## Target maximum zone-centre phonon frequency without LO shift: candidates from crystals of space group I-4m2

The question is which of 10 crystals of space group I-4m2 has a maximum zone-centre phonon frequency without LO shift of 324 cm⁻¹, to within 10 cm⁻¹. The maximum zone-centre phonon frequency without LO shift is calculated for one candidate at a time with rev-vdW-DF2 in CP2K 2026.2.

The volume per atom of each candidate is known from earlier calculations:

\begin{tabular}{lr}
\hline
candidate & volume per atom (Å³) \\
\hline
SiGe2 & 22.668 \\
Al3AsP2 & 21.574 \\
ZrHfS4 & 22.921 \\
Si3Ge5Pb2 & 26.220 \\
AlIn2Sb3 & 34.320 \\
AlIn2As3 & 27.365 \\
ZrHfSe4 & 26.023 \\
CdHg4S5 & 26.657 \\
ZrHfO4 & 14.217 \\
In2BP3 & 20.788 \\
\hline
\end{tabular}

Earlier results for crystals of space group I-4m2 show that those with a larger volume per atom mostly have a lower maximum zone-centre phonon frequency without LO shift, which guides the choice here. We begin with SiGe2. Its maximum zone-centre phonon frequency without LO shift is calculated as 389 cm⁻¹. As the result is above the target, the next candidate should have a larger volume per atom. ZrHfSe4, at 26.023 Å³, comes out at 204 cm⁻¹. By a linear estimate the target sits at a volume per atom of about 23.847 Å³, so the next candidate is ZrHfS4, with 22.921 Å³, the nearest of those left. Result: 327 cm⁻¹. This is the crystal we were looking for, so the search stops here.